## Dependence of the density of Zr2TaNbN4 (P-6m2) on biaxial strain in the (11-20) plane

The question is which biaxial strain in the (11-20) plane brings the density of Zr2TaNbN4 (P-6m2) to 9.152 g/cm³, within 0.010 g/cm³. It is answered by PET-OMat-S calculations carried out with UPET 0.3.1. Runs are available at -0.75, 0, +0.75 and +1.5 % and at no intermediate or further settings.

Starting at +0.75 %, the calculated value is 9.245 g/cm³. It is known that stretching a crystal usually lowers its density. With the current value too high, this points to +1.5 % as the next setting. The run gave 9.153 g/cm³. The result is within the tolerance, which ends the search. In total, two runs were needed.